## A search among crystals of space group P4/mmm that contain oxygen for a given density

Among 9 crystals of space group P4/mmm that contain oxygen, we look for a density of 6.75 g/cm³, within 0.10 g/cm³, and run AM05 in VASP 6.6.1 on one candidate at a time.

The table lists the mean atomic mass of each candidate, which is already known.

```
candidate,mean atomic mass (u)
Mg2ZrTiO6,28.37
LiZr2BiO6,49.44
Ba2NbSnO6,58.23
ZnCdO2,52.45
LiZr2SbO6,40.71
BaZrAl2O6,37.85
LiZr2PO6,31.64
ZrSnPb2O6,72.03
LiZr2AsO6,36.03
```

The choice follows a trend in earlier results for crystals of space group P4/mmm that contain oxygen: a higher mean atomic mass usually comes with a higher density.

1. Our first calculation, on LiZr2BiO6, returns 6.00 g/cm³.
2. The value falls short, so we move to Ba2NbSnO6, with a higher mean atomic mass of 58.23 u. It returns 6.81 g/cm³.

This crystal is the one the search looks for, so it ends here.